Selection of crystals of space group I4_1/amd with a given Young's modulus

Among 12 crystals of space group I4_1/amd, a crystal with a Young's modulus within 8 GPa of 253 GPa is sought. Each candidate is calculated in turn with SevenNet-0, using SevenNet 0.13.0.

Values of the formation energy for all candidates were available from earlier calculations and are collected below.

```
candidate,formation energy (eV/atom)
ZrSiO4,-3.1190
ZrSiS4,-0.9278
SnO2,-1.6237
HfNbO4,-2.8751
LuAsS4,-0.7466
SnSiO4,-2.1180
MnPbSe2,-0.4654
HfSiO4,-3.2281
TiO2,-3.0918
BSbO4,-1.7319
HfO2,-3.5859
CaZnO2,-2.1490
```

The choice is guided by earlier results for crystals of space group I4_1/amd, in which a higher formation energy mostly coincides with a lower Young's modulus.

Starting with ZrSiO4, the result is 236 GPa.

Being below the target, this calls for a lower formation energy. HfSiO4, at -3.2281 eV/atom, gives 257 GPa.

This crystal meets the target of 253 GPa within the tolerance, and the search stops.